## Target volume per atom for HfTa2V2C5 (Immm): search over the biaxial strain in the (010) plane

The volume per atom of HfTa2V2C5 (Immm) is to be brought to 10.93 Å³, within 0.03 Å³, by choice of the biaxial strain in the (010) plane. Runs at several settings are calculated with PET-OMat-S in UPET 0.3.1. Runs may be carried out at -1.6, -0.8, 0, +0.8 and +1.6 %, and at no other settings.

At 0 %, a value of 10.66 Å³ is found in the first run.

Because stretching a crystal usually gives it more volume, a value that is too low indicates on which side the next setting should lie. The setting +1.6 % was taken and yielded 10.93 Å³.

With this, the target of 10.93 Å³ is met within the tolerance, and the search is ended.